Target: mean nearest-neighbour distance of CaPd2 (cubic Laves) equal to 2.82 Å within 0.01 Å, varying pressure. Method MACE-MPA-0, code MACE 0.3.16. Only 0, 4, 8 and 12 GPa can be run, and nothing in between.

First run, at 0 GPa: 2.90 Å. The value so far is too high. Since pressure usually brings the atoms closer together, the next setting to try is 4 GPa, which gives 2.86 Å. Fitting a line through the last two results puts the target near 8.0 GPa. I ran the nearest setting, 8 GPa: 2.82 Å. That is close enough to 2.82 Å to be within the tolerance, so no further runs are needed.